At what strain along [001] under uniaxial stress does the effective hole mass of LuYSi2O7 (C2) reach 2.363 mₑ, within 0.020 mₑ? Calculations with PBEsol in VASP 6.6.1 are used to answer this. Calculations are available only at -1.6, -0.8, 0, +0.8 and +1.6 %.

A first calculation at 0 % gives 2.572 mₑ. Being above the target, this result alone does not show which way to move. A run at +0.8 % gives 2.691 mₑ. From a linear estimate through the last two points, the target lies at about -1.41 %. The run at the nearest available setting, -1.6 %, gives 2.369 mₑ. The target value 2.363 mₑ is reached within the tolerance, which ends the search.